Which of 13 point defects in crystals that contain caesium has a change in volume per atom of 0.64 %, within 0.10 %? The candidates were calculated one at a time with PET-MAD-S 1.6 in UPET to answer this.

Previous calculations supply the distance to the site's neighbours for all candidates, listed in the table that follows.

| candidate | crystal structure | defect | mean distance to neighbours (Å) |
|---|---|---|---|
| Cs2SnI6 | Fm-3m | Ga-doped, cell of 36 atoms | 2.813 |
| Cs2WCl6 | Fm-3m | O-doped, cell of 36 atoms | 1.703 |
| Cs2P3 | Fmmm | K-doped, cell of 30 atoms | 3.521 |
| Cs2SeBr6 | Fm-3m | Ca-doped, cell of 36 atoms | 3.682 |
| CsBC7 | Amm2 | 3.57% P | 1.690 |
| CsBi2 | cubic Laves | 6.25% Sb | 3.390 |
| Cs2Te3 | Cmc2_1 | 25% Ba | 3.755 |
| CsRbPtI6 | F-43m | Ba-doped, cell of 36 atoms | 3.895 |
| CsLaSi4 | C222_1 | 25% K | 3.710 |
| CsGaRe2O6 | P4/mmm | Nb-doped, cell of 30 atoms | 2.053 |
| Cs2LiIrC6N6 | Fm-3m | Rb-doped, cell of 32 atoms | 3.834 |
| Cs2SiSe4 | C2/m | Ga-doped, cell of 28 atoms | 2.415 |
| CsOs2O6 | Fd-3m | Ba-doped, cell of 36 atoms | 2.961 |

For point defects in crystals that contain caesium, previous results indicate that the change in volume per atom is mostly smaller when the distance to the site's neighbours is larger, and the search made use of this.

The first candidate is Ga-doped Cs2SnI6, whose change in volume per atom comes out as -1.49 %.

As the result falls short of the target, Ga-doped Cs2SiSe4, with a smaller distance to the site's neighbours of 2.415 Å, is calculated next and gives 0.02 %.

A linear estimate from the two latest results places the target near a distance to the site's neighbours of 2.252 Å, so Nb-doped CsGaRe2O6, whose distance to the site's neighbours of 2.053 Å is the closest among those remaining, is next. It gives 0.67 %.

This is the crystal that was sought, and the search ends here.